# Finding the biaxial strain in the (001) plane that gives HgTe (zinc blende) the mean nearest-neighbour distance we want

Suppose we want the mean nearest-neighbour distance of HgTe (zinc blende) to be 2.8170 Å, give or take 0.0010 Å. What biaxial strain in the (001) plane is needed? Calculations with HSE06, using VASP, will tell us. Only the following settings are available for the runs: -4.5, -3, -1.5 and 0 %.

We begin at 0 %, which gives 2.8443 Å. At the moment the value is too high. It helps to recall that stretching a crystal usually moves its atoms apart. Following this, we choose -1.5 %, and the result is 2.8349 Å.

Using a linear estimate based on the last two runs, the target should lie at about -4.4 %. We try -4.5 %, the nearest available setting, which gives 2.8175 Å. The result is close enough to the target value of 2.8170 Å, so no further runs are needed.